We have 10 crystals that contain vanadium and want the one whose maximum zone-centre phonon frequency without LO shift is 269 cm⁻¹, within 20 cm⁻¹. Each candidate gets its own SevenNet-l3i5 calculation in SevenNet, one after another.

For every candidate the mean atomic mass is already known, and here it is:

```
candidate	structure	mean atomic mass (u)
V2MnFe	P4/mmm	53.17
NbV3	P4/mmm	61.43
TaVO4	I-4m2	49.31
YVSi2	Pmc2_1	49.00
Li2VSe2	P-4m2	44.55
ZrVB2	P4/mmm	40.95
NbVO4	Pmmm	34.64
VCo3Si4	R3	42.51
VMn	CsCl type	52.94
Ta3V3C2N	P3	81.52
```

So, going by earlier results for crystals that contain vanadium, a higher mean atomic mass mostly means a lower maximum zone-centre phonon frequency without LO shift, and that is how the candidate is chosen.

The first candidate is NbV3, with a maximum zone-centre phonon frequency without LO shift of 232 cm⁻¹. Since that is too low, V2MnFe, with a lower mean atomic mass of 53.17 u, is next. Result: 283 cm⁻¹. With that result, close to 269 cm⁻¹, this crystal is the one the search was looking for.